## Pressure needed for a chosen volume per atom in ZrTiGe2O6 (P4/mmm)

I look for the pressure that gives ZrTiGe2O6 (P4/mmm) a volume per atom of 12.481 Å³, within 0.030 Å³. Method: PBE, run in GPAW. Runs are possible at 0, 2, 4, 6 and 8 GPa only.

The first run, at 0 GPa, gives 12.914 Å³.

Current result: too high. Because pressure lowers the volume per atom, the next setting is 4 GPa. It gives 12.617 Å³.

Drawing a straight line through the last two results, I expect the target at about 5.8 GPa. At 6 GPa, the nearest setting, the result is 12.481 Å³.

This is close enough to 12.481 Å³. The search ends after three runs.